### Finding the biaxial strain in the (001) plane that gives Cu3Au (Cu3Au type) a chosen volume per atom

The task is to find the biaxial strain in the (001) plane at which Cu3Au (Cu3Au type) has a volume per atom of 13.110 Å³, within 0.010 Å³. The calculations use PBE+D3(BJ) in GPAW 26.7.0. Runs are possible only at 0, +1.2, +2.4 and +3.6 %.

The first run, at 0 %, gives 13.020 Å³. So far the value is too low. It is known that stretching a crystal usually gives it more volume. This points to +1.2 % as the next setting. The result is 13.114 Å³. With 13.114 Å³ at +1.2 %, the target of 13.110 Å³ is met. Interpolated between the runs, the setting for exactly 13.110 Å³ is about +1.15 %.